The aim is to find the biaxial strain in the (001) plane at which CaMgZn2Sn2Se8 (C2) has a volume per atom of 28.337 Å³, to within 0.020 Å³. Each trial setting is calculated with PET-MAD-S 1.6+D3(BJ) using UPET. Runs are available at 0, +0.5, +1 and +1.5 % and at no other settings.

We begin at +0.5 % and obtain 28.060 Å³. The value obtained so far is too low. Since stretching a crystal usually gives it more volume, the next run uses +1 %, which gives 28.191 Å³. Drawing a straight line through the last two points puts the target near +1.56 %. We run the closest available setting, +1.5 %, and obtain 28.323 Å³. That is within the tolerance, and the search stops here, after three runs in total.